Target: a maximum zone-centre phonon frequency without LO shift of 370 cm⁻¹ (tolerance 1 cm⁻¹) for Cd2SeS (R3m), to be reached by adjusting the biaxial strain in the (0001) plane. Method Stillinger-Weber, code LAMMPS 22 Jul 2025. The available settings are -3, -2, -1 and 0 %, and runs at any other setting are not possible.

The first run, at 0 %, gives 363 cm⁻¹. Too low at the extreme setting, so the next run moves inward. At -2 % the result is 372 cm⁻¹. The target is bracketed by -2 % and 0 %. Running at -1 %, in between, gives 367 cm⁻¹. No setting meets the tolerance. -2 % and -1 % are neighbours and bracket the target of 370 cm⁻¹, but neither result is close enough. The closest is -2 %, with 372 cm⁻¹. Linear interpolation between the two reaches 370 cm⁻¹ at about -1.6 %.